## Identification of a crystal with a given lattice parameter a from among crystals of space group Pmc2_1 that contain phosphorus

Using r2SCAN in VASP 6.6.1, the lattice parameter a is calculated for one candidate after another, in order to find which of 12 crystals of space group Pmc2_1 that contain phosphorus reaches 4.2499 Å within 0.0300 Å. The mean atomic mass is known for every candidate and is given in the following table.

```
candidate,mean atomic mass (u)
AlTlPN,69.09
GaInAsP,72.61
GaAlP2,39.66
Al2AsP,39.96
Al2PN,24.74
CuAgP2Se2,65.22
GaInSbP,84.32
InBPN,42.65
AlGaPN,35.42
Ga2PN,46.11
B2PN,16.65
In2PN,68.66
```

Earlier results for crystals of space group Pmc2_1 that contain phosphorus show that those with a higher mean atomic mass mostly have a larger lattice parameter a. This guides the choice of candidates.

The first crystal calculated is InBPN, with a result of 3.3991 Å.

The result lies below the target. The next choice is therefore GaInSbP, whose mean atomic mass of 84.32 u is higher. Its result is 4.2525 Å.

This crystal therefore satisfies the condition, and the search ends after two runs.